Tuning the volume per atom of Ba2ZrTiO6 (P4/mmm) through the biaxial strain in the (001) plane

I looked for the biaxial strain in the (001) plane at which Ba2ZrTiO6 (P4/mmm) has a volume per atom of 14.57 Å³, within 0.04 Å³. The runs used PBE in CP2K. We can only run it at -2, -1, 0, +1 and +2 %.

I began with a run at 0 %. It came out at 14.25 Å³. The value is too low. From physics, stretching a crystal usually gives it more volume. So the next run uses +2 %. The result is 14.65 Å³. The runs at 0 % and +2 % bracket the target. Next was +1 %, in between. That gave 14.44 Å³. Neither +1 % nor +2 % is within the tolerance, though 14.57 Å³ lies between their results. They are neighbours, so nothing is left to try. The nearer one is +2 %, at 14.65 Å³. A linear estimate gives about +1.6 %.